This section determines the biaxial strain in the (0001) plane for which WMo3Se8 (P-6m2) has a minimum direct gap of 1.25 eV, with a tolerance of 0.01 eV. The calculations were done with VASP at the r2SCAN level. Geometry relaxation had been carried out with rev-vdW-DF2 and was not repeated here. Calculations are available only at the following settings: 0, +0.5, +1 and +1.5 %.

The first run, at 0 %, gives 1.41 eV. Because the first run was made at an end setting and gave a value above the target, the search can continue on one side only. The next run uses +0.5 % and gives 1.35 eV.

A straight line through the last two runs reaches the target at about +1.33 %. The nearest available setting is +1.5 %, which gives 1.25 eV. This meets the target of 1.25 eV within the tolerance, and the search stops here.